We seek, among 11 crystals that contain gallium, a crystal whose volume per atom equals 20.40 Å³ to within 0.60 Å³. Each candidate is computed in turn with SevenNet-0 in SevenNet 0.13.0.

Known values of mean atomic mass for all candidates are given in the following table.

```json
[
  {"candidate": "Ga3InN4", "structure": "Pm-3m", "mean atomic mass (u)": 47.5},
  {"candidate": "VGaO3", "structure": "R-3", "mean atomic mass (u)": 33.7},
  {"candidate": "LiGaTe2", "structure": "R3m", "mean atomic mass (u)": 83.0},
  {"candidate": "DyGa2", "structure": "P6/mmm", "mean atomic mass (u)": 100.6},
  {"candidate": "AlGa2As3", "structure": "C222_1", "mean atomic mass (u)": 65.2},
  {"candidate": "Lu2AlGaO6", "structure": "C2/m", "mean atomic mass (u)": 54.3},
  {"candidate": "EuAl2Ga2", "structure": "I4/mmm", "mean atomic mass (u)": 69.1},
  {"candidate": "Ga8SbP7", "structure": "Cm", "mean atomic mass (u)": 56.0},
  {"candidate": "Ga5InAs6", "structure": "R3", "mean atomic mass (u)": 76.1},
  {"candidate": "GaHF2", "structure": "P4/mmm", "mean atomic mass (u)": 27.2},
  {"candidate": "Li6Ga5Cd", "structure": "P3m1", "mean atomic mass (u)": 41.9}
]
```

Guided by earlier results for crystals that contain gallium, in which a higher mean atomic mass mostly accompanies a larger volume per atom, the search picks candidates accordingly. We begin with Ga3InN4, obtaining 10.91 Å³. Since the value is too low, Ga5InAs6 is tried next, having a higher mean atomic mass of 76.1 u. It yields 24.71 Å³. Linear estimation from the latest pair suggests a mean atomic mass near 67.2 u, so EuAl2Ga2 (69.1 u) is next, yielding 20.43 Å³. With this, the crystal sought is found after three runs.